**Finding a crystal with the wanted effective electron mass among crystals that contain silicon**

Among 12 crystals that contain silicon, we want one whose effective electron mass comes to 0.57 mₑ, within 0.02 mₑ. Calculations run one candidate at a time with PW91 in SIESTA 5.4.2.

For each candidate, the band gap from earlier calculations is as follows.

```
candidate,structure,band gap (eV)
ZnSiO3,C2/m,2.76
ZrSi2O6,C222,5.16
Li4SiGeO6,Cm,3.86
ScInSi2O7,C2,3.37
Si2GeCO8,C2,4.14
TiSi3O8,C222,2.99
SiSn3O8,Cmmm,0.42
SrGaSiH,P3m1,0.42
SiO2,P3_121,5.76
ZrSi2GeO8,C2,4.22
Si2GeSnO8,C2,2.97
Si9Ge,I-4m2,0.57
```

For crystals that contain silicon, earlier calculations suggest that the band gap and the effective electron mass tend to rise together: a larger band gap mostly means a larger effective electron mass. That guides which candidate to try.

To start, we calculate ZnSiO3 and get 0.31 mₑ. Below the target. ScInSi2O7 has a larger band gap, 3.37 eV, and gives 0.54 mₑ. A straight line through the last two results puts the target at a band gap of about 3.45 eV. Of the candidates left, Li4SiGeO6 comes nearest (3.86 eV), and it gives 0.58 mₑ. This crystal meets the requirement, which finishes the search after three runs.